The aim was a band gap of 2.76 eV for SbBr3 (R-3), with a tolerance of 0.02 eV, reached by varying the number of layers. All runs were done in CP2K at the LDA level. The crystal structures had been relaxed with r2SCAN+D3(BJ) before these calculations. Runs were available for 1, 2, 3 and 4 layers, and only for these.

The first run, at 3 layers, gave 2.65 eV.

Since the result was too low and a single run gave no direction, a second run followed at 2 layers. The result was 2.76 eV.

This was within the tolerance, and the search ended after two runs.